Among 8 crystals of three elements, the task is to find one with a formation energy of -2.79 eV/atom, within 0.04 eV/atom. Candidates were run with r2SCAN+rVV10 in the unnamed plane-wave code, one by one.

We already know the mean atomic mass for all candidates, as shown below.

| candidate | mean atomic mass (u) |
|---|---|
| W2S3O3 (Cmm2) | 63.98 |
| GePbSe2 (P4mm) | 109.44 |
| AlGa2N3 (Fmm2) | 34.74 |
| Ca3ZnO4 (P4/mmm) | 31.20 |
| Co2Pt3Si10 (I4/mmm) | 65.60 |
| GeSn6C5 (P3m1) | 70.41 |
| Mo2Te3S (Cm) | 101.13 |
| Zn2Sn3O5 (R-3m) | 56.69 |

The choice is guided by earlier results for crystals of three elements. In these, crystals with a higher mean atomic mass mostly also have a higher formation energy.

1. The search begins with GeSn6C5, which gives 0.71 eV/atom.
2. That is too high, so a crystal with a lower mean atomic mass comes next: Ca3ZnO4, with a mean atomic mass of 31.20 u. It gives -2.80 eV/atom.

That settles it. This crystal is the one looked for, after two runs in total.